**Screening films that contain zinc for a target ionisation energy**

We screen 9 films that contain zinc for an ionisation energy of 5.19 eV, within 0.04 eV, calculating one candidate after another with PBEsol in GPAW.

The table lists the band gap of the candidates, taken from earlier calculations.

```
candidate        crystal structure                   film  band gap (eV)
Zn2GeO4(110)                 I-42d                  5.0 Å            2.4
Zn2CdTe3(100)                I-4m2                  4.4 Å            2.0
SrZn2Sb2(10-11)              P-3m1                  6.9 Å            0.5
ZnTe(110)              zinc blende                  6.4 Å            1.4
MgZnO2(100)                 Pmn2_1                  9.8 Å            2.1
ZnSiCS(11-20)                    –  8 Å, S at the surface            0.8
MgZnCdO3(11-20)               P3m1                  5.0 Å            1.5
ZnSe2(110)                    Pa-3                  6.6 Å            0.8
ZnCdTe2(110)                 I-42d                  4.4 Å            2.2
```

Earlier results for films that contain zinc show that those with a larger band gap mostly have a higher ionisation energy, which guides the choice.

Zn2GeO4(110) comes first and gives 7.91 eV. The result is too high. Next is SrZn2Sb2(10-11), whose band gap is smaller (0.5 eV), giving 4.30 eV. Too low, so we move to a larger band gap: ZnTe(110), with 1.4 eV, gives 5.22 eV. The result meets the target of 5.19 eV within tolerance, and the search ends with this crystal after three runs.